### Finding the biaxial strain in the (0001) plane that gives Co4Si3Ge (R3) the mean nearest-neighbour distance I want

Which biaxial strain in the (0001) plane brings the mean nearest-neighbour distance of Co4Si3Ge (R3) to 2.294 Å, within 0.002 Å, can be answered with PET-OMAD-S calculations in UPET, and that is what was done here. Keep in mind that the available settings are limited to -2.25, -1.5, -0.75 and 0 %.

A first calculation at -2.25 % comes out at 2.289 Å.

At this point the result is too low. We know that stretching a crystal usually moves its atoms apart, so the search moves to -0.75 %, and that run gives 2.306 Å.

Drawing a straight line through the two most recent points puts the target near -1.81 %, so the next run is at -1.5 %, the closest setting available, and it yields 2.297 Å.

Both -2.25 % and -1.5 % were run, and the target of 2.294 Å sits between their results, but neither is close enough to count. Of the two, -1.5 % is closer at 2.297 Å. Drawing a straight line between the two results gives an estimate of about -1.78 %.